In this exercise, the band gap of 12 crystals of space group P3m1 that contain sulfur is calculated candidate by candidate with HSE06 in VASP, until one is found at 2.8 eV within 0.1 eV. The geometries were not optimized anew: they had been relaxed beforehand with PBEsol. We have at our disposal the mean atomic mass of each candidate, listed in the table below.

```
candidate,mean atomic mass (u)
Cd6TeSe4S,96
Zn5PbS6,61
Zn3SeS2,57
Cd3HgSeS3,89
CdPbS2,96
ZnCdSeS,72
Hg2TeS,140
HgPbS2,118
Zn2CdHgS4,72
GeSn2Te2S,100
Zn3Pb3Se5S,104
ZnPbS2,84
```

Since earlier results for crystals of space group P3m1 that contain sulfur show that a higher mean atomic mass mostly accompanies a smaller band gap, we let the mean atomic mass guide the choice. The first calculation, for Hg2TeS, yields a band gap of 0.0 eV. Too low a value calls for a lower mean atomic mass. The next candidate is Zn3SeS2, at 57 u, and it yields 2.8 eV. The value is within the tolerance of the target, and this crystal is the one sought.